## Screening of films that contain arsenic by electron affinity

To find an electron affinity of 4.8 eV within 0.1 eV among 11 films that contain arsenic, the candidates are calculated one by one with PBE+D3(BJ) in SIESTA 5.4.2. The geometries had been optimized with PBEsol prior to the calculations reported here.

Earlier calculations give the band gap of each candidate, listed in the following table.

| candidate | crystal structure | film | band gap (eV) |
|---|---|---|---|
| In2AsP(11-20) | R3m | 10.6 Å | 1.01 |
| Cd2AsBr(11-20) | P3m1 | 6.7 Å | 1.25 |
| In6SbAs2P3(10-10) | P31m | 6.4 Å | 0.91 |
| Al2GaAs3(100) | I-4m2 | 6.0 Å | 0.26 |
| GaIn4AsP4(010) | Cm | 8.2 Å | 1.29 |
| Al5Sb4As(11-20) | R3m | 8.6 Å | 0.77 |
| Al4Ga2Sb3As3(11-20) | – | 9 Å, As at the surface | 0.85 |
| Ga2AsP(11-20) | P3m1 | 3.9 Å | 1.93 |
| Al5As2P3(100) | Imm2 | 5.9 Å | 0.25 |
| GaAlAs2(11-20) | P3m1 | 8.0 Å | 1.51 |
| In5Sb3As2(110) | – | 12 Å, As at the surface | 0.55 |

Within films that contain arsenic, earlier results link a larger band gap to a smaller value of electron affinity in most cases. The candidates are chosen accordingly. For Al4Ga2Sb3As3(11-20), the first candidate, the calculation gives 4.0 eV. Because the result is too low, Al5As2P3(100) is calculated next. Its band gap of 0.25 eV is smaller, and it yields 5.0 eV. A straight line through the last two results places the target at a band gap of about 0.37 eV. Of the remaining candidates, Al2GaAs3(100) comes closest with 0.26 eV, and it gives 4.9 eV. This crystal fulfils the condition, which concludes the search.